Which of the crystals that contain nickel has the wanted longitudinal speed of sound

The aim was to find, among 13 crystals that contain nickel, one whose longitudinal speed of sound is 3.82 km/s to within 0.05 km/s, calculating candidates one after another with EAM in LAMMPS 22 Jul 2025. Earlier calculations provide the volume per atom for the candidates, as summarised in the table.

```
candidate           volume per atom (Å³)
FeCo2Ni (P4/mmm)                  11.202
NiAgPt2 (R-3m)                    14.119
NiAg9 (P-6m2)                     16.685
Ni7Au (Fm-3m)                     11.633
Fe2NiCu (P3m1)                    11.672
NiCu6 (C2/m)                      11.753
Ni5Pd (P-3m1)                     11.764
Al2Ni2CuAg5 (Pm)                  15.483
CoNi2Cu (P2/m)                    11.168
Fe3CoNi4Pd4 (Pmm2)                12.630
Fe2CoNi2Pd3 (Amm2)                12.816
FeNiPdPt (R3m)                    13.078
Ni2PdPt2 (Cm)                     13.182
```

Among crystals that contain nickel, a larger volume per atom has mostly gone with a lower longitudinal speed of sound in earlier results, and this guides which candidate to try. For Fe3CoNi4Pd4, the first candidate, the longitudinal speed of sound is 4.79 km/s. Since the result is too high, we chose NiAg9, whose volume per atom is larger at 16.685 Å³, and obtained 3.83 km/s. This is within the tolerance, so the crystal sought has been found after two runs.